The aim was to find the biaxial strain in the (001) plane that brings the density of BaZrO3 (I4/mcm) to 6.130 g/cm³, within 0.008 g/cm³. The calculations used MACE-MPA-0+D3(BJ) in MACE 0.3.16. The calculations are limited to -1, -0.5, 0, +0.5 and +1 %.

The first run, at 0 %, gave 6.062 g/cm³. So far the result is too low. It is known that stretching a crystal usually lowers its density. The search therefore moves to -0.5 %. There the value is 6.091 g/cm³.

A straight line through the last two runs reaches the target at about -1.17 %. The nearest available setting is -1 %, which gave 6.133 g/cm³. This meets the tolerance. In total, the search required three runs.